A target density among crystals of space group P4/nmm that contain arsenic

Which of 11 crystals of space group P4/nmm that contain arsenic has a density of 4.470 g/cm³, within 0.100 g/cm³? We calculate the density for one candidate at a time with PBEsol in GPAW 26.7.0. The mean atomic mass is already known for each candidate.

```
candidate  mean atomic mass (u)
CuAuAs                    111.8
YCuAs2                     75.6
NaHgAs                     99.5
BaCdAsF                    85.9
NaZnAs                     54.4
LaFeAsO                    71.4
NaMgAs                     40.7
VMnAs                      60.3
KCdAs                      75.5
YCuAsP                     64.6
SrAg2As2                   90.6
```

Among crystals of space group P4/nmm that contain arsenic, those with a higher mean atomic mass mostly have a higher density, according to earlier results. The search follows this. The first calculation, for BaCdAsF, gives a density of 6.286 g/cm³. We need to come down, so we choose YCuAsP, whose mean atomic mass is lower, at 64.6 u. This gives 6.231 g/cm³. Since the value is too high, the next candidate has a lower mean atomic mass. That is NaZnAs, with 54.4 u. Its result is 4.538 g/cm³. The target was 4.470 g/cm³, and this crystal meets it. We stop after three runs.